The task: find one of 13 crystals that contain niobium whose density is 5.16 g/cm³, within 0.20 g/cm³. We calculate candidates one by one with SevenNet-l3i5 in SevenNet. The mean atomic mass needs no new calculation. The table shows it for each candidate.

| candidate | structure | mean atomic mass (u) |
|---|---|---|
| MgNb2O6 | P-42_1m | 34.0 |
| TaNbC2 | Pmmn | 74.5 |
| GdNbO4 | I4_1/a | 52.4 |
| Ta2NbSi9C12 | P31m | 35.5 |
| Ti3NbO8 | Immm | 30.4 |
| TaNbC2 | P-3m1 | 74.5 |
| Ti2NbP2C | P3m1 | 43.8 |
| TaNb3Ge4Sn2Sb2 | I4mm | 102.6 |
| SrLi2TaNbO7 | I4mm | 40.6 |
| TaNbP2 | Imm2 | 84.0 |
| Nb2SnPb3O9 | P-3m1 | 71.3 |
| NaNbBi2O6 | P4mm | 63.0 |
| TiTa2Nb2N5 | C2/m | 66.6 |

The choice follows a trend from earlier results for crystals that contain niobium: a higher mean atomic mass mostly comes with a higher density.

First we calculate NaNbBi2O6. We get 6.86 g/cm³. The result lies above the target. The next candidate needs a lower mean atomic mass. We take GdNbO4 (52.4 u) and get 6.57 g/cm³. We need a lower value, so we move to a lower mean atomic mass. SrLi2TaNbO7 has 40.6 u and gives 5.47 g/cm³. Fit a straight line to the last two results. The target sits at a mean atomic mass of about 37.3 u. Ta2NbSi9C12, with 35.5 u, is the best match left and yields 5.19 g/cm³. This crystal fits the target of 5.16 g/cm³. We end the search here.